Our target is an ionisation energy of 5.23 eV, within 0.07 eV, among 9 sheets that contain antimony. The ionisation energy is calculated one crystal at a time with HSE06@PBE in GPAW 26.7.0. Before these calculations, the crystal structures were relaxed with a different method, PBE+D3(BJ).

For reference, these are the band gaps of the candidates from earlier calculations.

```
candidate,form,band gap (eV)
BiSbTe3,"turned 180°, Te over a deeper Te",0.767
HgSbS3,single layer,2.173
BiSb3Te5Se,2 layers,0.570
Bi5SbTe9,single layer,1.424
BiSbS2I2,single layer,2.440
BiSbI6,3 layers,2.781
Bi2Sb4Te6Se3,single layer,1.146
Sb4Se3S3,3 layers,0.483
BiSb3Te2Se4,single layer,1.363
```

For sheets that contain antimony, earlier results suggest a simple rule: a larger band gap mostly means a higher ionisation energy. We follow it here. Our first calculation, for BiSbI6, gives 6.50 eV. Since the result is above the target, we pick Bi5SbTe9, with a smaller band gap of 1.424 eV. Result: 5.51 eV. Going by a straight line through the last two points, a band gap of about 1.040 eV should hit the target. The nearest candidate left is Bi2Sb4Te6Se3 (1.146 eV), giving 5.22 eV. That is within the tolerance, so the search is over.